The goal here is to find the strain along [100] under uniaxial stress at which GaInN2 (P-4m2) has a mean nearest-neighbour distance of 2.0360 Å, within 0.0007 Å. We answer this with PBE+D3(BJ), using CP2K. You may choose only among -2, -1, 0, +1 and +2 %, since no other settings can be run.

We start at 0 %. This gives 2.0337 Å. We know that stretching a crystal usually moves its atoms apart. With the current value too low, this points to +1 % as the next setting, which gives 2.0359 Å. That is close enough to 2.0360 Å, and no further runs are needed.